The question is which of 12 cadmium-doped crystals has a substitution energy of 0.727 eV, within 0.100 eV. The substitution energy is calculated for one candidate at a time with r2SCAN in the unnamed code. The distance to the site's neighbours of every candidate is known from earlier calculations. It is listed below.

| candidate | crystal structure | defect | mean distance to neighbours (Å) |
|---|---|---|---|
| NbAlRu2 | Heusler | Cd-doped, cell of 32 atoms | 2.74 |
| GaInHgTe4 | I-4 | Cd-doped, cell of 35 atoms | 2.83 |
| ScSbO4 | I-4 | Cd-doped, cell of 48 atoms | 2.12 |
| Ni4CuAuSn2 | R-3m | Cd-doped, cell of 32 atoms | 2.79 |
| Sc4In3N7 | C2/m | Cd-doped, cell of 28 atoms | 2.39 |
| LaIrGe | I4_1md | Cd-doped, cell of 30 atoms | 2.61 |
| Zn2GaNO2 | Cmc2_1 | Cd-doped, cell of 36 atoms | 2.16 |
| Th3In5 | Cmcm | Cd-doped, cell of 32 atoms | 3.26 |
| MgAl2Cu | Cmcm | Cd-doped, cell of 48 atoms | 2.99 |
| In3AgP2Se2 | P-4m2 | Cd-doped, cell of 32 atoms | 2.56 |
| GaIn3AsP3 | Cm | Cd-doped, cell of 32 atoms | 2.55 |
| Ti4O5 | I4/m | Cd-doped, cell of 36 atoms | 2.21 |

Earlier results for cadmium-doped crystals show a trend. Those with a larger distance to the site's neighbours mostly have a lower substitution energy. This guides the choice of candidate.

The search starts with Cd-doped GaIn3AsP3. The result is 1.069 eV. The target is lower. Hence Cd-doped LaIrGe is tried, whose distance to the site's neighbours is larger at 2.61 Å. Its value is 1.067 eV. This is above the target. The next candidate should have a larger distance to the site's neighbours. The choice is Cd-doped NbAlRu2 (2.74 Å), which gives 2.644 eV. The calculation for Cd-doped NbAlRu2 did not bring the target closer. Clearly the distance to the site's neighbours does not decide alone. The search continues. As the result exceeds the target, the next candidate should have a larger distance to the site's neighbours. Cd-doped MgAl2Cu, with 2.99 Å, yields 0.699 eV. This result meets the target of 0.727 eV. The search ends with this crystal.